## Which pressure gives Ga4BiAs3 (Pmm2) the change in volume per atom I want

At which pressure does the change in volume per atom of Ga4BiAs3 (Pmm2) reach -7.94 %, within 0.30 %? I answered this with PBEsol calculations in GPAW 26.7.0. The only settings available for runs are 2, 4, 6 and 8 GPa.

At 4 GPa the result is -5.54 %. Too high so far. With only one point the direction is unclear, so the second run is at 8 GPa, giving -9.74 %. By a straight line through the two latest results the target lies at about 6.3 GPa. At 6 GPa, the closest available, I get -7.76 %. That is within the tolerance, so the search ends here.